## The elastic constant C44 across crystals of space group P3m1 that contain nitrogen and the search for a target value

Which of 13 crystals of space group P3m1 that contain nitrogen has an elastic constant C44 of 66.55 GPa, within 6.00 GPa? The elastic constant C44 is calculated for one candidate at a time with PET-MAD-S 1.6 in UPET. The formation energy of each candidate is known from earlier calculations and is listed in the following table.

\begin{tabular}{lr}
\hline
candidate & formation energy (eV/atom) \\
\hline
Ga2SbAsN2 & 0.23 \\
Y3Sc2InN6 & -1.70 \\
Al2GaAs2N & -0.41 \\
HfTiNbN3 & -1.69 \\
Ga2InB3N6 & -0.35 \\
GaInN2 & -0.32 \\
Na4PBr2N & -1.02 \\
ZrZnN2 & -1.17 \\
Al2Ga3InN6 & -0.85 \\
Al6PN5 & -1.34 \\
Ti2VCN2 & -1.49 \\
Hf2WCN2 & -1.01 \\
HfMoCN & -0.87 \\
\hline
\end{tabular}

In crystals of space group P3m1 that contain nitrogen, as earlier results show, those with a higher formation energy mostly have a lower elastic constant C44. The search is directed accordingly.

Starting with Ga2InB3N6, we obtain an elastic constant C44 of 73.36 GPa. The value exceeds the target, so we turn to a higher formation energy and calculate GaInN2 (-0.32 eV/atom), which yields 62.88 GPa. This crystal matches the target of 66.55 GPa within the tolerance and is the one that was looked for.